Finding the strain along [001] under uniaxial stress that gives Nb2O5 (C2/m) a chosen band gap

The aim is to find the strain along [001] under uniaxial stress that brings the band gap of Nb2O5 (C2/m) to 3.629 eV, to within 0.020 eV. Calculations use HSE06 in the unnamed plane-wave code. The available settings are -3, -2, -1 and 0 %, and runs are limited to these.

At 0 %, the first result is 3.854 eV. Because the first run already sat at one end of the range and came out too high, the search can only move to one side. With -2 %, the result is 3.631 eV. That is close enough to the target of 3.629 eV, and the search stops here.